Among 16 crystals that contain manganese, one with a Fermi velocity of 3.016 ×10⁵ m/s, to within 0.100 ×10⁵ m/s, is sought. Each candidate is calculated in turn with LDA in VASP 6.6.1.

For each candidate, the volume per atom is known from earlier calculations:

| candidate | structure | volume per atom (Å³) |
|---|---|---|
| MnAl | CsCl type | 11.986 |
| MnNi2Sn | Heusler | 12.795 |
| MnFe3 | R-3m | 10.328 |
| Ta2MnFe | P4/mmm | 13.525 |
| MnRh | CsCl type | 12.884 |
| MnSe | rock salt | 16.495 |
| MnFe3 | P4/mmm | 10.367 |
| MnFe2 | CdI2 type | 9.779 |
| MnMo | CsCl type | 12.647 |
| MnCrGe2 | Heusler | 12.229 |
| MnCrAl2 | Heusler | 12.481 |
| MnCo2Si | Heusler | 10.472 |
| Mn3Pd | Pmm2 | 11.113 |
| MnSiSb2 | P3m1 | 25.338 |
| MnGaAgPt | F-43m | 14.373 |
| MnAg | CsCl type | 14.933 |

Earlier results for crystals that contain manganese show that those with a larger volume per atom mostly have a higher Fermi velocity. This trend guided the choice of candidates.

1. The first candidate is MnMo, with a Fermi velocity of 3.344 ×10⁵ m/s.
2. The target lies below this value, so Mn3Pd, at a smaller volume per atom of 11.113 Å³, is calculated next: 2.313 ×10⁵ m/s.
3. By a straight line through the two latest results, the target lies near a volume per atom of 12.159 Å³. The nearest remaining candidate is MnCrGe2, with 12.229 Å³, which gives 3.013 ×10⁵ m/s.

This crystal meets the target of 3.016 ×10⁵ m/s, so the search stops here.